We search 13 crystals of space group P-4m2 for one with a band gap of 1.341 eV, within 0.100 eV, and calculate the band gap with AM05 in VASP 6.6.1 for one candidate at a time. The following table collects the volume per atom of the candidates from earlier calculations.

```
candidate  volume per atom (Å³)
InAgSe2                    27.6
InAlN2                     12.8
LuTaO4                     10.9
Mg2SeS                     24.5
Hg2TeSe                    32.1
MoSiC2                     11.6
CaHfNi2C2                  14.0
Ga3BP2N2                   13.3
NbInO4                     11.2
HfSnC2                     15.9
NbAlO4                      9.7
HfSn3O8                    11.3
GaInAs2                    25.5
```

The choice follows a trend from earlier results for crystals of space group P-4m2: where the volume per atom is larger, the band gap is mostly smaller.

The search begins with NbAlO4. Its band gap is 2.221 eV.

The last value lies above the target, so the next candidate needs a larger volume per atom. We choose HfSnC2 (15.9 Å³), which gives 0.548 eV.

The linear estimate through the last two points is a volume per atom of 13.0 Å³. The nearest candidate still open is InAlN2, with 12.8 Å³. The result is 1.173 eV.

By linear estimate from the last two results, the target lies near a volume per atom of 12.0 Å³. The closest remaining candidate, MoSiC2 at 11.6 Å³, gives 0.000 eV.

MoSiC2 does not follow the rule of thumb: its result moves away from the target. Other factors besides volume per atom play a part, and we keep searching. To bring the value up, we take NbInO4, a crystal with a smaller volume per atom of 11.2 Å³. The result is 2.015 eV.

The result is too high, so we move to a crystal with a larger volume per atom: HfSn3O8, with 11.3 Å³. It gives 1.398 eV.

The result for HfSn3O8, 1.398 eV, meets the target of 1.341 eV, so we stop here.